## Tuning the minimum direct gap of KNbO3 (P4mm) by strain along [100] under uniaxial stress

A series of PBEsol calculations in Quantum ESPRESSO 7.5 was undertaken to establish the strain along [100] under uniaxial stress at which the minimum direct gap of KNbO3 (P4mm) lies within 0.01 eV of 2.32 eV. Runs are possible at -1, 0, +1 and +2 % and at no other settings.

The initial run was made at 0 % and produced 2.43 eV.

As the value is too high and the direction of the dependence is not yet known, a second run followed at +2 %, with the result 2.32 eV. This value agrees with the target of 2.32 eV within the tolerance, and the search ends here.